This brief searches 12 crystals that contain tantalum for an elastic constant C33 of 102.71 GPa within 8.00 GPa. Candidates are calculated one by one with PET-OMAD-S in UPET 0.3.1.

Earlier calculations supply the formation energy for the candidates, tabulated here.

\begin{tabular}{lrr}
\hline
candidate & structure & formation energy (eV/atom) \\
\hline
ZrTaV2N4 & R-3m & -1.3149 \\
TaSiC2 & R3m & 0.0649 \\
TaC & WC type & -0.2549 \\
Ta2Rh & I4/mcm & -0.3033 \\
Ta3Al2W3 & R32 & -0.0983 \\
Ti3Ta3Cu2Ru4 & P-3m1 & -0.3255 \\
TaGe2Sn & P3m1 & 0.6002 \\
TaNbRu2 & P4/mmm & -0.2581 \\
TaReMoP3 & P-6 & -0.6938 \\
ScTaC2 & R-3m & -0.7638 \\
Ta3Nb3Al2 & R32 & -0.1525 \\
Ta3Al4C6 & R-3m & -0.3275 \\
\hline
\end{tabular}

Earlier results suggest that, within crystals that contain tantalum, the elastic constant C33 is mostly lower where the formation energy is higher. This informs the next choice. The first candidate is Ta2Rh, with an elastic constant C33 of 355.26 GPa. As the value is above the target, TaGe2Sn is chosen next for its higher formation energy of 0.6002 eV/atom. It yields 107.59 GPa. The result is close enough to the target, and the search among crystals stops here.